The question here is at which pressure the lattice parameter c of Al10WMo (P312) reaches 8.72 Å, within 0.01 Å. I answer it with calculations using PBE in CP2K. Runs are possible only at the following settings: 0, 4, 8, 12 and 16 GPa.

First run: at 0 GPa, the value is 8.88 Å.

So far the result is too high. It is known that pressure usually shortens the lattice parameters. That points to 8 GPa as the next setting, and it gives 8.72 Å. The target of 8.72 Å is now met within the tolerance, so the search ends after two runs.